### Strain along [010] under uniaxial stress as a control on the band gap of CaF2 (Pnma)

Calculations with PBEsol in GPAW are used to determine the strain along [010] under uniaxial stress at which CaF2 (Pnma) has a band gap of 7.73 eV, to within 0.01 eV. It should be kept in mind that the calculations were restricted to -3, -2, -1 and 0 %.

At 0 %, the initial run returns 7.67 eV. A value that is too low at the very end of the range leaves only one direction open. The search accordingly moves to −2 %, where the result is 7.74 eV.

With the result now inside the tolerance, the search ends. It required two runs in all. Interpolated between the runs, the setting for exactly 7.73 eV is about −1.71 %.